Target: a bulk modulus of 57.51 GPa, within 2.00 GPa, among 11 crystals that contain silicon. Method: PET-OMat-S in UPET 0.3.1, one candidate per run.

The following values of volume per atom come from earlier calculations on the candidates.

```
candidate    structure  volume per atom (Å³)
W3Mo2Si10         C2/m                  13.6
NiPdRuSi6         Imm2                  14.8
TiTaPt2Si4        P2/m                  15.3
HfSiGe4N8         C2/m                  10.5
Cd2SiGeO6          R-3                  10.2
Al3Mo3Si2Ge         C2                  14.7
Ti2V2NiSi3          Pm                  13.9
CoNi2IrSi4          Pm                  12.8
SrSi2           P4_132                  23.5
RuMo3Si4         P-6m2                  14.5
Si5GeP2N6           Pm                  13.5
```

In earlier results for crystals that contain silicon, those with a larger volume per atom mostly had a lower bulk modulus. This trend is used to decide which candidate to try next.

1. RuMo3Si4 is calculated first, and its bulk modulus is 204.95 GPa.
2. Since the value is too high, the next crystal should have a larger volume per atom. The choice is SrSi2, at 23.5 Å³, and it yields 58.52 GPa.

This value satisfies the tolerance, and the search among the crystals stops with this one.